# Adjusting pressure to set the density of B6AsN5 (Cm)

The question was at which pressure the density of B6AsN5 (Cm) reached 4.256 g/cm³, within 0.008 g/cm³. It was answered with r2SCAN calculations in the unnamed plane-wave code. Runs were available for 0, 4, 8 and 12 GPa, and only for these.

The first run, at 0 GPa, gave 4.099 g/cm³. The result up to this point was too low, and pressure raises the density. The search accordingly moved to 4 GPa, where the value was 4.154 g/cm³. A linear estimate from the last two runs put the target at about 11.4 GPa. The run was made at 12 GPa, the closest setting available, and gave 4.257 g/cm³. The target was reached at 12 GPa, with 4.257 g/cm³. The search took three runs.

The table below lists each run described above, in chronological order.

| pressure (GPa) | density (g/cm³) |
|---|---|
| 0 | 4.099 |
| 4 | 4.154 |
| 12 | 4.257 |